**Selecting from crystals of space group P-3m1 by density**

We look among 10 crystals of space group P-3m1 for one with a density of 4.667 g/cm³, within 0.400 g/cm³. The candidates are calculated one after the other with PBEsol, using VASP. As a guide, the table below shows the mean atomic mass of each candidate, known beforehand.

| candidate | mean atomic mass (u) |
|---|---|
| InAu3 | 176.4 |
| MnNiSe2 | 67.9 |
| Zr2TiN3 | 45.4 |
| Fe3Pd | 68.5 |
| K2NaCl3 | 34.6 |
| SnPb2SeS2 | 112.7 |
| PdIr5 | 177.9 |
| Cu2Pd | 77.8 |
| La2Al3Ga3Pd2Pt2 | 97.6 |
| Al2Co | 37.6 |

The choice is guided by earlier results for crystals of space group P-3m1, in which those with a higher mean atomic mass mostly have a higher density as well.

The search begins with PdIr5, for which the calculation gives 20.903 g/cm³. As the result lies above the target, the next choice is K2NaCl3, with a lower mean atomic mass of 34.6 u. It gives 2.095 g/cm³. The last two results, taken on a straight line, point to a mean atomic mass of about 54.2 u. We therefore take Zr2TiN3, whose mean atomic mass of 45.4 u is nearest, and obtain 6.858 g/cm³. Assuming a straight line through the last two results gives an estimated mean atomic mass of 40.4 u. Of the candidates still open, Al2Co, with 37.6 u, is closest. It gives 4.693 g/cm³. Since this agrees with 4.667 g/cm³, the crystal sought has been found, after four runs.